At which shear strain between [001] and [010] does the mean nearest-neighbour distance of FeNi5 (Pmmm) come to 2.427 Å, within 0.001 Å? We answer this with calculations using PBEsol in VASP. The setup permits runs at 0, +1.12, +2.25 and +3.38 %. No intermediate or further settings enter the calculation.

We begin with a run at +2.25 %. It gives 2.437 Å. We are above the target and do not yet know the direction, so we probe +3.38 %. The result is 2.427 Å. The value falls within the tolerance. We stop the search.